Among 14 crystals with the rutile structure, we searched for one with a maximum zone-centre phonon frequency without LO shift of 736.2 cm⁻¹, within 20.0 cm⁻¹, calculating the maximum zone-centre phonon frequency without LO shift with SevenNet-0 in SevenNet for one candidate at a time.

Prior calculations supplied the volume per atom for the candidates, which is tabulated as follows.

<table>
<tr><th>candidate</th><th>volume per atom (Å³)</th></tr>
<tr><td>VO2</td><td>10.379</td></tr>
<tr><td>IrO2</td><td>10.996</td></tr>
<tr><td>RuO2</td><td>10.800</td></tr>
<tr><td>ZnF2</td><td>12.230</td></tr>
<tr><td>TiO2</td><td>10.702</td></tr>
<tr><td>GeO2</td><td>9.748</td></tr>
<tr><td>FeF2</td><td>12.786</td></tr>
<tr><td>TaO2</td><td>11.976</td></tr>
<tr><td>PdF2</td><td>14.276</td></tr>
<tr><td>SiO2</td><td>8.034</td></tr>
<tr><td>NiF2</td><td>11.477</td></tr>
<tr><td>MnF2</td><td>13.787</td></tr>
<tr><td>SnO2</td><td>12.598</td></tr>
<tr><td>MgF2</td><td>11.288</td></tr>
</table>

Previous results on crystals with the rutile structure showed the volume per atom and the maximum zone-centre phonon frequency without LO shift mostly moving in opposite directions, those with a larger volume per atom having a lower maximum zone-centre phonon frequency without LO shift. This guided the search.

First, 699.0 cm⁻¹ was obtained for SnO2. The value lay below the target, and the search moved to a smaller volume per atom. The candidate TaO2, with a volume per atom of 11.976 Å³, gave 605.6 cm⁻¹. Against the expected tendency, TaO2 gave a value further from the target. The volume per atom was therefore not the only factor, and the search went on. To raise the result, we selected TiO2, whose volume per atom of 10.702 Å³ was smaller, and obtained 743.1 cm⁻¹. This value fell within the tolerance, so the crystal was accepted and the search was concluded.